The question here is which of 9 crystals that contain selenium has a maximum zone-centre phonon frequency without LO shift of 346.54 cm⁻¹ to within 5.00 cm⁻¹. We calculate the maximum zone-centre phonon frequency without LO shift candidate by candidate with SevenNet-0, using SevenNet. The following table collects the mean nearest-neighbour distance for each candidate, as obtained in earlier calculations.

```
candidate	structure	mean nearest-neighbour distance (Å)
Y4NbBi2SbSe14	C2/m	2.7681
SnPb6Se7	R-3	3.0841
LiGaSe2	R3m	2.4051
Sc2GaInSe6	R3	2.6562
GaInTeSe	Fmmm	2.7414
Hg3Se2S	I-4m2	2.6632
Mg5Se2S3	Cm	2.4945
InPbAsSe	R3m	2.7517
V4AlSe8	F-43m	2.4322
```

We are guided by earlier results for crystals that contain selenium, in which a larger mean nearest-neighbour distance mostly came with a lower maximum zone-centre phonon frequency without LO shift. For Hg3Se2S, the first candidate, we obtain 210.73 cm⁻¹. To bring the result up, we pick a crystal with a smaller mean nearest-neighbour distance, namely V4AlSe8 (2.4322 Å), and obtain 314.62 cm⁻¹. The value lies below the target, so we move to LiGaSe2, whose smaller mean nearest-neighbour distance of 2.4051 Å should help. It gives 349.96 cm⁻¹. The result falls within the tolerance, so this is the crystal the search was after.